**Selection of a crystal by work function from films with (001) faces that contain carbon**

Which of 13 films with (001) faces that contain carbon has a work function of 4.26 eV, within 0.05 eV? The work function is calculated with PBEsol in GPAW 26.7.0, one candidate at a time.

The table lists the mean nearest-neighbour distance of every candidate, taken from earlier calculations.

| candidate | crystal structure | film | mean nearest-neighbour distance (Å) |
|---|---|---|---|
| Zr2Ta3C5(001) | – | 11 Å, Zr at the surface | 2.2115 |
| TaC(001) | rock salt | 11.1 Å | 2.1731 |
| Ni3B2C(001) | – | 9 Å, C at the surface | 1.8789 |
| Ti3Nb2C5(001) | – | 11 Å, Nb at the surface | 2.0809 |
| GeC(001) | rock salt | 10.8 Å | 2.1422 |
| HfC(001) | rock salt | 6.9 Å | 2.2633 |
| ZrHfC2(001) | – | 9 Å, Hf at the surface | 2.2731 |
| Ta2NbV2C5(001) | Immm | 7.7 Å | 2.1188 |
| NbCrC2(001) | – | 9 Å, Cr at the surface | 2.0428 |
| ZrVC2(001) | – | 9 Å, V at the surface | 2.0624 |
| WC(001) | Cmcm | 4.5 Å | 1.9998 |
| Hf3W2C5(001) | – | 12 Å, W at the surface | 2.1599 |
| LaC2(001) | I4/mmm | 9.8 Å | 1.7078 |

Earlier results for films with (001) faces that contain carbon show that those with a larger mean nearest-neighbour distance mostly have a smaller work function. This guides the choice of candidates.

The calculation for TaC(001) comes first and yields 3.73 eV. Below target, so the next candidate is ZrVC2(001), with a smaller mean nearest-neighbour distance of 2.0624 Å. It gives 4.76 eV. By a linear estimate, the target corresponds to a mean nearest-neighbour distance of about 2.1161 Å. Among the remaining crystals, Ta2NbV2C5(001) at 2.1188 Å is closest. It gives 4.24 eV. The crystal meets the criterion, so no further candidate is needed. Total: three runs.